At which strain along [11-20] under uniaxial stress does the Fermi velocity of InAg (WC type) reach 11.60 ×10⁵ m/s, within 0.03 ×10⁵ m/s? We answer this with PBEsol calculations in VASP. The available settings are -2, -1, 0, +1 and +2 %. Runs at any other setting are not possible.

The first run, at +2 %, gives 11.05 ×10⁵ m/s. We started at an extreme setting. The value there is too low. This leaves settings on one side only. Next comes +1 %, with a result of 11.15 ×10⁵ m/s.

The step helped, but too little. A run further on, at -1 %, gives 11.38 ×10⁵ m/s. Fit a straight line to the last two points. It predicts the target at about -2.9 %. So we try -2 %, which gives 11.59 ×10⁵ m/s. The result lies within the tolerance of the target value. We stop.